Search among 10 crystals of three elements for a minimum direct gap of 1.4 eV within 0.2 eV, calculating one candidate at a time with HSEsol in VASP 6.6.1. Relaxation of the structures was done earlier, with r2SCAN.

Candidates and their known mean atomic mass:

| candidate | structure | mean atomic mass (u) |
|---|---|---|
| RbCaF3 | cubic perovskite | 37 |
| In2Se2S | Cm | 84 |
| ZnCd5Te6 | P31m | 116 |
| GaInO3 | P6_3/mmc | 47 |
| TiSiO4 | Imm2 | 23 |
| Mg4CdO5 | I-4m2 | 29 |
| HfGeO4 | P2_1/c | 53 |
| MgZnSe2 | R-3m | 62 |
| ZrGaAu | half-Heusler | 119 |
| ScAlO3 | C2/c | 24 |

Earlier results for crystals of three elements show that those with a higher mean atomic mass mostly have a smaller minimum direct gap. This guides the choice. First candidate: Mg4CdO5, minimum direct gap 3.3 eV. This is too high, so a crystal with a higher mean atomic mass is taken next: HfGeO4, whose mean atomic mass is 53 u. It gives 4.3 eV. HfGeO4 moved away from the target, against the rule of thumb, so mean atomic mass is not all that counts. The search continues. To bring the result down, In2Se2S was tried, having a higher mean atomic mass of 84 u. It gives 1.1 eV. The value lies below the target, and a candidate with a lower mean atomic mass is taken: MgZnSe2 (62 u), which gives 1.5 eV. 1.5 eV for MgZnSe2 meets the target of 1.4 eV, after four runs.